Question: which of 16 crystals of two elements has a density of 4.738 g/cm³, within 0.400 g/cm³? The density is calculated for one candidate at a time, with PBEsol in GPAW. Already available for all candidates is the mean atomic mass:

```
candidate,mean atomic mass (u)
RuSi (P6_3/mmc),64.6
FeSe2 (Pnnm),71.3
AuPd (P4/mmm),151.7
ZnTe (zinc blende),96.5
FePd (CsCl type),81.1
RbI (CsCl type),106.2
SnF2 (fluorite),52.2
CdTe (rock salt),120.0
AlGa (R-3m),48.4
LiPb (WC type),107.1
ZnAl2 (Immm),39.8
Mn2As (P4/nmm),61.6
Ti3Sn (Cmcm),65.6
Au4Pt (Im-3m),196.6
ZnF2 (rutile),34.5
Si5C (I-4m2),25.4
```

Earlier results for crystals of two elements show that those with a higher mean atomic mass mostly have a higher density. This guides the choice.

The first calculation, for SnF2, gives 5.357 g/cm³. To bring the value down, AlGa is chosen (mean atomic mass 48.4 u, lower). Result: 4.731 g/cm³. This is the crystal that was looked for, so the search stops here.